A screen of crystals of space group P-6m2 for a chosen mean nearest-neighbour distance

Among 10 crystals of space group P-6m2, we look for one whose mean nearest-neighbour distance comes to 1.9180 Å, with a tolerance of 0.0200 Å. We compute the mean nearest-neighbour distance candidate by candidate, using SevenNet-l3i5 in SevenNet.

Each candidate comes with a known mean atomic mass, listed in the table below.

| candidate | mean atomic mass (u) |
|---|---|
| HfVN2 | 64.4 |
| Nb3VN4 | 48.2 |
| LiZnB2 | 23.5 |
| Eu2Sc2As2C | 79.4 |
| Ba2Hf2Te3Se3 | 125.1 |
| Ta2MoN3 | 83.3 |
| TiCu7 | 61.6 |
| Co12Pd3Ir | 76.2 |
| Mg2Zn2AgAu | 80.7 |
| Mo2SiC | 58.0 |

The choice follows a trend from earlier results. In crystals of space group P-6m2, the mean nearest-neighbour distance is mostly larger when the mean atomic mass is higher. We begin the search with Ba2Hf2Te3Se3. Its mean nearest-neighbour distance comes out as 2.9607 Å. With the result above the target, we turn to a lower mean atomic mass. The candidate Nb3VN4 has a mean atomic mass of 48.2 u and gives 2.1761 Å. Because the result is too high, we move to a lower mean atomic mass and choose LiZnB2 (23.5 u). Its result is 1.9057 Å. This matches 1.9180 Å within the tolerance, so the search ends here after three runs.